## Choosing among selenium-doped crystals by substitution energy

Exercise: which of 8 selenium-doped crystals has a substitution energy of 4.57 eV, within 0.04 eV? The substitution energy is calculated with PET-OMAD-S in UPET 0.3.1, one candidate at a time. Earlier calculations give the distance to the site's neighbours of each candidate. They are listed below.

```
candidate   crystal structure                      defect  mean distance to neighbours (Å)
ZnHgS2                 P6_3mc  Se-doped, cell of 32 atoms                           2.5008
Al2SbAs                   R3m  Se-doped, cell of 28 atoms                           2.5472
In8As5N3                I-4m2  Se-doped, cell of 32 atoms                           2.6944
GaSb              zinc blende  Se-doped, cell of 32 atoms                           2.6058
Ga2In2AsP3                R3m  Se-doped, cell of 32 atoms                           2.6380
Ga3As2P                  Imm2  Se-doped, cell of 30 atoms                           2.5376
TaNbN                    P3m1  Se-doped, cell of 27 atoms                           2.4512
RuAs2                    Pnnm  Se-doped, cell of 24 atoms                           2.4717
```

To choose, we look at earlier results for selenium-doped crystals. There, a lower substitution energy mostly goes with a larger distance to the site's neighbours. The first candidate is Se-doped ZnHgS2. Its substitution energy comes out as 0.13 eV. This is too low. So we pick a crystal with a smaller distance to the site's neighbours: Se-doped TaNbN, with 2.4512 Å. It gives 4.58 eV. This matches the target of 4.57 eV, so this crystal is the answer.